Which of the crystals of four elements has the effective electron mass we want

Calculations with SCAN in VASP, made one candidate at a time, are used to find which of 8 crystals of four elements reaches an effective electron mass of 2.51 mₑ, within 0.07 mₑ. Each structure had first been relaxed with r2SCAN, a separate method from that used for the calculations themselves.

For each candidate, the minimum direct gap has already been calculated. Those values are as follows.

| candidate | structure | minimum direct gap (eV) |
|---|---|---|
| K2SeOF4 | Cmcm | 5.585 |
| Sc2TaNbO8 | P2 | 4.144 |
| MgZn2CdO4 | R3m | 0.717 |
| HfSiGeO6 | P2 | 5.078 |
| Sr2TiPbO6 | P4/mmm | 1.371 |
| MgZn2PbTe4 | P-4m2 | 1.572 |
| Ba3Zr2HfO9 | P4/mmm | 3.988 |
| LaTiNO2 | I2_12_12_1 | 1.675 |

Among crystals of four elements, a larger minimum direct gap has usually gone hand in hand with a larger effective electron mass. That pattern steers the search.

Beginning with MgZn2CdO4, we obtain an effective electron mass of 0.20 mₑ. The result falls short, pointing to a crystal with a larger minimum direct gap. We take K2SeOF4, at 5.585 eV, and obtain 2.51 mₑ. This is the crystal being sought, so the search ends here.